Which biaxial strain in the (0001) plane gives TiMnO3 (R3c) an in-plane stress of −4.642 GPa, within 0.900 GPa? Runs with PBE in VASP settle the question. Calculations are available only at the following settings: -3, -1.5, +1.5 and +3 %.

A first run is made at +1.5 %. It gives 4.387 GPa.

The value so far is too high. Since more stretching needs more tensile stress, the next run uses −1.5 %, which gives −4.471 GPa. The value falls inside the tolerance around the target, −4.642 GPa, and the search ends.